Which biaxial strain in the (0001) plane brings GaInTeSe (R3m) to the wanted volume per atom

The question was at which biaxial strain in the (0001) plane the volume per atom of GaInTeSe (R3m) reaches 30.249 Å³, within 0.100 Å³. I answered it with PET-OMat-S+D3(BJ) calculations in UPET. Keep in mind that the calculations can only be done at -2.4, -1.2, 0, +1.2 and +2.4 %.

The run at 0 % came first, with 29.442 Å³. With the current value too low, and given that stretching a crystal usually gives it more volume, the sensible next step was +1.2 %. It produced 29.953 Å³. A linear estimate from the last two runs gives about +1.9 %. Running at +2.4 %, the nearest setting available, gave 30.436 Å³. Neither of the adjacent settings +1.2 % and +2.4 % gets within the tolerance, although 30.249 Å³ lies between what they give. The best of them is +2.4 %, with 30.436 Å³. By linear interpolation the target would be reached at about +1.9 %, which is not one of the available settings.

For reference, here are all of these runs in a table, in the order they were done.

```
strain (%)  volume per atom (Å³)
0                         29.442
1.2                       29.953
2.4                       30.436
```